I looked for the strain along [001] under uniaxial stress at which the uniaxial stress of Zr2CN (P4/mmm) comes to 10.1 GPa, within 1.0 GPa, using LDA in the unnamed plane-wave code. The setup allows runs at -3, -1.5, +1.5 and +3 % and at no other settings.

Run one, at +1.5 %: 7.4 GPa. The value so far is too low. Since more stretching needs more tensile stress, the next run was +3 %, which gave 13.7 GPa. There is no setting that meets 10.1 GPa within the tolerance. The results for the neighbouring settings +1.5 % and +3 % lie on either side of it, and neither is close enough. +1.5 % is the closer one, at 7.4 GPa. Joining the two results with a straight line gives about +2.1 % for the target.